Here the task is to find, among 12 crystals that contain silicon, a crystal with a minimum direct gap of 6.8 eV, within 0.2 eV. The minimum direct gap is calculated in VASP with r2SCAN+rVV10, candidate by candidate. Relaxation of the crystal structures had been done with r2SCAN before the present calculations.

Below, each candidate is listed with its mean atomic mass, which is already known.

```
candidate    structure  mean atomic mass (u)
CdSiAsP     I2_12_12_1                 61.60
Mg2SiO4           Pnma                 20.10
SnSiO4        P2_12_12                 35.13
Si3Sn              R3m                 50.74
Rb2SiF6          Fm-3m                 34.78
MgSiO3            C2/c                 20.08
Tl6SiGeF14        Cmmm                 72.41
CaLi2SiO4        I-42m                 18.25
HfSi3C4           P3m1                 38.85
Y12SiO20           I23                 42.88
TiSi2GeO8           P3                 25.39
InCuSi2O6           R3                 33.05
```

For crystals that contain silicon, previous results indicate that the minimum direct gap is mostly smaller where the mean atomic mass is higher. The search uses this to select candidates.

The search starts with InCuSi2O6, which gives 0.8 eV.

The result is too low. The next candidate therefore has a lower mean atomic mass: CaLi2SiO4, at 18.25 u, which gives 6.7 eV.

It is thus the crystal that was looked for.